**Formation energy screening across crystals that contain cadmium**

Question: which of 10 crystals that contain cadmium has a formation energy of −1.4012 eV/atom, within 0.0500 eV/atom? Formation energy was calculated one candidate at a time with PBE in GPAW. The mean atomic mass of each candidate is already known:

| candidate | mean atomic mass (u) |
|---|---|
| ZrCdSb2 (P3m1) | 112 |
| CdPb3Te3S (Pmm2) | 144 |
| LuCdSn (half-Heusler) | 135 |
| ZnCdTe2 (P3m1) | 108 |
| CdO (zinc blende) | 64 |
| CaCdFe4O8 (R3m) | 36 |
| CdPtPb (P4/nmm) | 172 |
| Zn3Cd5S8 (Cm) | 63 |
| Cd2ClOF (Cmme) | 59 |
| LiCd5Ag6Sn4 (Fmm2) | 106 |

Previous results for crystals that contain cadmium say that a higher mean atomic mass mostly means a higher formation energy, at least within this group. The search relies on that. First candidate: ZnCdTe2, with a formation energy of −0.4430 eV/atom. That is above target. Next is CaCdFe4O8, with a lower mean atomic mass of 36 u. Result: −1.3845 eV/atom. That is close enough to −1.4012 eV/atom to be within the tolerance, so this crystal is the one sought.